# Substitution energy among rhodium-doped crystals

Task: pick out, from 9 rhodium-doped crystals, one with a substitution energy of 6.10 eV (within 0.30 eV). The substitution energy comes from PBEsol runs in VASP, one crystal per run.

Earlier calculations give the distance to the site's neighbours of each candidate. They are listed below.

```
candidate  crystal structure                      defect  mean distance to neighbours (Å)
SnS2                I4_1/amd  Rh-doped, cell of 24 atoms                            2.357
TiN                rock salt  Rh-doped, cell of 32 atoms                            2.138
ZnS                   P6_3mc  Rh-doped, cell of 36 atoms                            2.335
Si2N2O                Cmc2_1  Rh-doped, cell of 30 atoms                            1.926
Co                     Fd-3m  Rh-doped, cell of 24 atoms                            2.714
NiO                     R-3m  Rh-doped, cell of 28 atoms                            2.088
Al4CoNi3              P4/mmm  Rh-doped, cell of 32 atoms                            2.513
TiAl3Cu                 P3m1  Rh-doped, cell of 30 atoms                            2.668
FeCo               CsCl type  Rh-doped, cell of 32 atoms                            2.509
```

Earlier work on rhodium-doped crystals helps here. In those crystals, the substitution energy mostly falls as the distance to the site's neighbours rises. So we pick candidates accordingly.

The first candidate is Rh-doped Co. Its substitution energy comes out at −0.27 eV. A smaller distance to the site's neighbours should bring the value up. So we try Rh-doped TiN, at 2.138 Å. The result is 5.94 eV. That is the crystal we wanted. It took two runs.